Finding the pressure that gives CdTe (wurtzite) a chosen volume per atom

The question for CdTe (wurtzite) is at which pressure its volume per atom reaches 35.318 Å³, within 0.070 Å³. We answer it with PBE calculations in VASP. The calculations can only be run at the following settings: 0, 0.5, 1 and 1.5 GPa.

The first run, at 0 GPa, gives 36.281 Å³. As pressure lowers the volume per atom, and the present value is too high, the search moves towards 0.5 GPa. With this setting we obtain 35.784 Å³. Drawing a straight line through the last two results, we expect the target near 0.97 GPa. We run the closest available setting, 1 GPa, and obtain 35.322 Å³. This agrees with the target within the tolerance, which concludes the search.